We look among 9 crystals of the WC type for a lattice parameter c of 4.38 Å within 0.07 Å, calculating one candidate after another with CHGNet 0.3.0 in the chgnet package. Known mean atomic mass of each candidate:

| candidate | mean atomic mass (u) |
|---|---|
| CrN | 33.00 |
| NbC | 52.46 |
| VN | 32.47 |
| MnCo | 56.94 |
| LiIr | 99.58 |
| TaN | 97.48 |
| NbN | 53.46 |
| NiCu | 61.12 |
| CdAg | 110.14 |

In earlier results for crystals of the WC type, mean atomic masses and lattice parameters c mostly rise together, a higher mean atomic mass going with a larger lattice parameter c. This guides the choice.

For CdAg, tried first, the lattice parameter c comes out at 4.77 Å.

Too high, hence LiIr, with mean atomic mass 99.58 u, which is lower. It gives 4.42 Å.

This crystal is therefore the answer, found after two runs.